Find which of 10 crystals of three elements has a band gap within 0.10 eV of 1.98 eV. Each candidate is calculated in turn, using PBE+D3(BJ) in SIESTA 5.4.2. All structures were first relaxed using PBEsol. Known values of mean atomic mass for the candidates:

| candidate | mean atomic mass (u) |
|---|---|
| Li8SnO6 (R-3) | 18.0 |
| LiAuTe4 (P2/c) | 119.1 |
| MgCd4Se5 (I-4m2) | 86.9 |
| In2AsP (Pmm2) | 83.9 |
| Ga3InAs4 (P-4m2) | 78.0 |
| BaSb2O6 (P-31m) | 53.0 |
| GaInSb2 (P3m1) | 107.0 |
| MgCdTe2 (P3m1) | 98.0 |
| AlIn2P3 (Imm2) | 58.3 |
| GaAl3N4 (P3m1) | 25.8 |

In earlier results for crystals of three elements, the mean atomic mass and band gap mostly move in opposite directions, a higher mean atomic mass going with a smaller band gap. This shapes the choice. First, LiAuTe4: 0.00 eV. Since the value falls short of the target, we choose a lower mean atomic mass: Ga3InAs4 (78.0 u), which gives 0.28 eV. The result is too low, so a crystal with a lower mean atomic mass comes next: GaAl3N4, with a mean atomic mass of 25.8 u. It gives 3.51 eV. A straight line through the last two results puts the target at a mean atomic mass of about 50.5 u. Of those left, BaSb2O6 is nearest (53.0 u) and gives 3.00 eV. Too high, so AlIn2P3 is tried next, with its higher mean atomic mass of 58.3 u. Result: 1.58 eV. After five runs, the search ends without a match. The results and the guiding rule place the wanted mean atomic mass between 53.0 u and 58.3 u, but no remaining candidate lies within these bounds. Closest was AlIn2P3, with 1.58 eV.